Using HSE06@PBE in GPAW 26.7.0, we calculated the band gap of one candidate at a time, looking among 9 crystals that contain mercury for a value of 0.897 eV within 0.030 eV. The calculations started from structures that had been relaxed with r2SCAN.

For every candidate, the mean atomic mass had been known beforehand. The table below gave it.

| candidate | mean atomic mass (u) |
|---|---|
| Be4HgTe5 (I-4) | 87.5 |
| Zn2HgS3 (P3m1) | 71.3 |
| Hg2PbTe2Se (Imm2) | 157.1 |
| HgPbTe2 (P3m1) | 165.7 |
| Zn2Hg2SeS3 (P3m1) | 88.4 |
| HgPbSe2 (P3m1) | 141.4 |
| Ga2HgTe4 (I-4) | 121.5 |
| ZnHgSeS (P3m1) | 94.3 |
| Mg2Cd2HgTeSe4 (C2) | 91.8 |

For crystals that contain mercury, earlier results indicated that a higher mean atomic mass mostly went with a smaller band gap. We used this to choose among the candidates.

For the first candidate, Mg2Cd2HgTeSe4, the calculation gave 1.724 eV. Being too high, the result led to the choice of HgPbSe2, a crystal with a higher mean atomic mass of 141.4 u, which yielded 0.982 eV. According to a straight line through the two latest points, the target corresponded to a mean atomic mass near 147.1 u. We chose Hg2PbTe2Se, whose mean atomic mass of 157.1 u came closest, and obtained 0.878 eV. The result was within the tolerance of the target, which identified this crystal as the one sought.